**Selection of a crystal with a target minimum optical phonon frequency from crystals of space group Amm2**

A minimum optical phonon frequency of 66 cm⁻¹, within 3 cm⁻¹, is the target of this search among 9 crystals of space group Amm2. For each candidate, the minimum optical phonon frequency is obtained from a separate SevenNet-l3i5 calculation in SevenNet.

The bulk modulus of each candidate, known from earlier calculations, is listed below.

```
candidate,bulk modulus (GPa)
CsHf2AlS5O,60.59
MgZn2CdO4,103.19
Fe2CoNi3B6,253.65
Zn3CdO4,108.11
TaNbSi4,172.70
Li4Fe3MoP4,73.23
CoNiB2,286.17
KZr2AlO6,63.65
Fe6Co2NiPt3,194.78
```

The choice of candidates is guided by earlier results for crystals of space group Amm2, in which a higher bulk modulus mostly goes with a higher minimum optical phonon frequency.

A first calculation is made for Li4Fe3MoP4, yielding 78 cm⁻¹. This result is above the target, so a crystal with a lower bulk modulus is taken next: CsHf2AlS5O, whose bulk modulus is 60.59 GPa. It gives 12 cm⁻¹. This result is below the target, so a crystal with a higher bulk modulus is taken next: KZr2AlO6, whose bulk modulus is 63.65 GPa. It gives 76 cm⁻¹. The search was ended at this stage. According to the guiding rule and the values computed so far, a bulk modulus between 60.59 GPa and 63.65 GPa would be required. None of the untried candidates has a bulk modulus in that range. The closest value, 76 cm⁻¹, was obtained for KZr2AlO6.